For ScCoTe (half-Heusler), I need the share of Sc replaced by La that brings the mean nearest-neighbour distance to 2.730 Å, within 0.005 Å. The runs use PBE in VASP. I can only run the calculation at 0, 25, 50, 75 and 100 %.

I start at 100 %. It gives 2.835 Å. I started at one end of the available settings and the value was too high. Every remaining setting lies on one side. With 50 % the value is 2.720 Å. The target lies between the results at 50 % and 100 %, so I try 75 %. It gives 2.746 Å. The results for 50 % and 75 % lie on either side of 2.730 Å, and these two settings are neighbours. Both are outside the tolerance, so the search stops here. 50 % comes closest, with 2.720 Å. A linear estimate gives 60 % for the target.